## Searching among films with (010) faces that contain tellurium for a target band gap

We search 11 films with (010) faces that contain tellurium for one with a band gap of 0.671 eV to within 0.070 eV. Candidates are calculated one after another using r2SCAN in VASP 6.6.1.

As a starting point, the table below gives the mean nearest-neighbour distance of each candidate, taken from earlier calculations.

| candidate | crystal structure | film | mean nearest-neighbour distance (Å) |
|---|---|---|---|
| ZnCd2Te2Se(010) | Imm2 | 6.6 Å | 2.6397 |
| GaInTeS2(010) | Imm2 | 15.0 Å | 2.4084 |
| Ag4TeSe(010) | Pc | 4.3 Å | 2.5522 |
| Ge2TeSe(010) | Cm | 12.1 Å | 2.5886 |
| ZnInAgTe3(010) | Cm | 6.7 Å | 2.6633 |
| Ge2BiSbTe5(010) | Cm | 9.1 Å | 2.7844 |
| Pb4Te2SeS(010) | C2/m | 6.6 Å | 2.9119 |
| PbTe(010) | NiAs type | 15.5 Å | 3.1512 |
| Pb3TeSe2(010) | C2/c | 13.2 Å | 2.9253 |
| ZnCdHgTe3(010) | Imm2 | 4.5 Å | 2.6779 |
| ZnHg2Te3(010) | Imm2 | 13.8 Å | 2.7018 |

Earlier results for films with (010) faces that contain tellurium show that those with a larger mean nearest-neighbour distance mostly have a smaller band gap. This tendency guides the choice among the candidates.

A first calculation for ZnInAgTe3(010) yields 1.264 eV. The result lies above the target. Moving to a larger mean nearest-neighbour distance, we calculate Pb3TeSe2(010) (mean nearest-neighbour distance 2.9253 Å) and find 1.012 eV. Since the result is too high, the next candidate should have a larger mean nearest-neighbour distance. We choose PbTe(010), with 3.1512 Å, and obtain 0.710 eV. This value agrees with the target of 0.671 eV within the tolerance, so this crystal is the one looked for.